## Biaxial strain in the (001) plane as a means of setting the density of Rb2CrF6 (Fm-3m)

For Rb2CrF6 (Fm-3m), the question is which biaxial strain in the (001) plane brings the density to 3.618 g/cm³, within 0.005 g/cm³. This is answered by calculations with PBEsol in VASP 6.6.1. Runs are limited to 0, +1, +2 and +3 %, and no intermediate settings are available.

A first calculation is made at 0 % and gives 3.684 g/cm³. Physically, stretching a crystal usually lowers its density. As the value so far is too high, the next run was made with +2 %, which yields 3.620 g/cm³. The target value is thus reached within the tolerance, and the search ends at this point.